I want to find the share of Ga replaced by In at which the lattice parameter b of GaAlN2 (Cm) reaches 3.214 Å, within 0.008 Å, using PBE calculations in VASP. For this, I am restricted to runs at 0, 25, 50, 75 and 100 %.

The first run, at 100 %, gives 3.334 Å.

My starting point was already at the end of the range, and the result there was too high. That leaves only one direction to go, so the next run was 50 %, which gave 3.261 Å.

The last two runs, joined by a straight line, point to about 18 %. The closest I can take is 25 %, which gives 3.218 Å.

That matches 3.214 Å within tolerance. Done.